We want to find the pressure that brings the volume per atom of La (hcp) to 29.6 Å³, give or take 0.4 Å³, using MACE-MPA-0 in MACE. Runs can be done at 0, 2, 4 and 8 GPa, but not at any setting in between or beyond.

At 0 GPa, the first result is 37.4 Å³.

The current result is too high. Given that pressure lowers the volume per atom, the setting 4 GPa is the sensible next step, and it yields 32.7 Å³.

A linear estimate from the last two runs points to about 6.6 GPa. We use 8 GPa, the nearest setting we can run, and obtain 29.8 Å³.

That is close enough to the target of 29.6 Å³, so the search ends after three runs.

The runs discussed so far are summarised below in the order they were done.

```
pressure (GPa)  volume per atom (Å³)
0                               37.4
4                               32.7
8                               29.8
```